For BaSr2MgGe2O8 (P-3m1), the question is which biaxial strain in the (0001) plane gives a band gap of 3.73 eV within 0.01 eV. Each run is a PBE+D3(BJ) calculation in CP2K 2026.2. The crystal structures were relaxed beforehand with PBE. Calculations are available only at -4.5, -3, -1.5 and 0 %.

Starting at -3 %, the run gives 3.77 eV.

Too high so far. A second run at 0 % fixes the direction and gives 3.66 eV.

Drawing a straight line through the last two runs puts the target near -1.9 %. The closest available setting is -1.5 %, which gives 3.73 eV.

This is within the tolerance of the target, and the search ends after three runs.